The task in this exercise is to find the share of Sb replaced by Bi that brings the mean nearest-neighbour distance of MnCoSb4 (P2/m) to 2.60 Å, to within 0.01 Å, using PBE as implemented in VASP. Calculations are available only at the following settings: 0, 25, 50, 75 and 100 %.

We begin at 100 % and obtain 2.67 Å. Here the first result is too high, and it came from an extreme setting. That leaves settings on one side only. Taking 50 % next, we obtain 2.60 Å. We have reached the target of 2.60 Å within the tolerance, so we stop.